The formation energy was to come to -3.077 eV/atom, within 0.100 eV/atom, for one of 9 crystals that contain magnesium. The candidates were calculated singly with PBEsol in VASP 6.6.1.

The candidates, with their mean nearest-neighbour distance from earlier calculations, were as follows.

\begin{tabular}{lrr}
\hline
candidate & structure & mean nearest-neighbour distance (Å) \\
\hline
Mg7Zn & P-6m2 & 3.0672 \\
Mg6P3BrCl2 & R32 & 2.5853 \\
MgGa4CdO8 & F-43m & 2.0094 \\
CaMgAl4O8 & F-43m & 1.9479 \\
LuMg & WC type & 3.2798 \\
Mg5Co9P7 & P-6 & 2.2752 \\
Mg2Co3Cu3C2 & P-4m2 & 2.0475 \\
MgNb2O6 & P4\_2/mnm & 1.9858 \\
Mg2ZnCdO4 & C2 & 2.1061 \\
\hline
\end{tabular}

Among crystals that contain magnesium, earlier results had shown that the formation energy was mostly higher where the mean nearest-neighbour distance was larger. The candidates were picked with this in mind.

MgGa4CdO8 came first and gave a formation energy of -1.982 eV/atom. The result was too high. Next came CaMgAl4O8, with a smaller mean nearest-neighbour distance of 1.9479 Å, which gave -3.048 eV/atom. Its result matched -3.077 eV/atom within the tolerance, which made it the crystal looked for.